The aim here is to find which of 13 crystals of space group P6/mmm has a density of 8.069 g/cm³ within 0.300 g/cm³, calculating the density with PBE in VASP for one candidate at a time.

For every candidate, the table below gives the mean atomic mass, which was known beforehand.

```
candidate  mean atomic mass (u)
Zn2BF                     40.14
K2Be2Pt                   58.26
RuC5                      26.85
In2WSe3                  108.40
CaSc2                     43.33
Al3BiO                    61.19
Ta2Si                    129.99
KTe2Cl                    82.44
W4S                      153.48
K2F                       32.40
ZnGa2O2                   47.36
Ga2H                      46.82
Sn2Pb                    148.21
```

Earlier results for crystals of space group P6/mmm show that those with a higher mean atomic mass mostly have a higher density, and this guided the choice of candidates.

The search begins with ZnGa2O2, which gives a density of 4.471 g/cm³.

Being too low, the result leads to In2WSe3, a candidate with a higher mean atomic mass of 108.40 u. Its calculation gives 6.706 g/cm³.

A linear estimate from the two latest results places the target near a mean atomic mass of 145.62 u, so Sn2Pb, whose mean atomic mass of 148.21 u is the closest among those remaining, is next. It gives 8.228 g/cm³.

This is the crystal that was sought, and the search ends here.